Finding the strain along [1-100] under uniaxial stress that gives SiC (P6_3mc) a chosen volume per atom

At what strain along [1-100] under uniaxial stress does the volume per atom of SiC (P6_3mc) reach 10.63 Å³, within 0.01 Å³? We answer this with calculations using MACE-MPA-0 in MACE. Only the following settings are available for runs: 0, +0.8, +1.6 and +2.4 %.

We begin at 0 % and obtain 10.58 Å³. Because stretching a crystal usually gives it more volume, a result that is too low points toward +0.8 %. Running at +0.8 %, we obtain 10.63 Å³. Since this is within the tolerance, the search is finished after two runs.